For GaAlAs2 (P-4m2), which biaxial strain in the (001) plane gives a mean nearest-neighbour distance of 2.433 Å? A result within 0.001 Å counts. We find out with GFN1-xTB in tblite 0.8.0. Pick from -2, -1, 0, +1 and +2 %. Those are the only settings we can run.

Our first setting is 0 %. It gives 2.440 Å. The last value was too high. Since stretching a crystal usually moves its atoms apart, the right move is toward -2 %. The result there is 2.425 Å. A straight line through the last two runs reaches the target at about -0.9 %. The nearest available setting is -1 %. It gives 2.433 Å. Good, that is within the tolerance. No more runs are needed.